Which of 13 crystals of space group Cm that contain nitrogen has an effective hole mass of 1.49 mₑ, within 0.01 mₑ? The effective hole mass is calculated with PBE in VASP for one candidate at a time. The calculations use structures relaxed earlier with PBEsol.

The table below lists the band gap of every candidate, taken from earlier calculations.

| candidate | band gap (eV) |
|---|---|
| Y4Sc2GaInN8 | 0.8 |
| Sc3AlBN5 | 0.8 |
| Al4GaIn2BN8 | 2.0 |
| Al2Ga3InAs4N2 | 0.8 |
| Sc3AlGaN5 | 0.7 |
| Y2ScInN4 | 1.0 |
| YSc3GaInN6 | 1.1 |
| Y2Sc3InN6 | 0.7 |
| YScAl4N6 | 2.6 |
| Sc2GaIn2N5 | 1.7 |
| GaInN2 | 0.5 |
| InBN2 | 0.9 |
| Sc3Ga2InN6 | 1.3 |

Earlier results for crystals of space group Cm that contain nitrogen show that those with a larger band gap mostly have a larger effective hole mass. This guides the choice of candidates.

Starting with YSc3GaInN6, the calculation gives 0.61 mₑ.

That is too low. Next comes a crystal with a larger band gap: YScAl4N6, at 2.6 eV. It gives 1.49 mₑ.

This is the crystal that was sought. The search ends.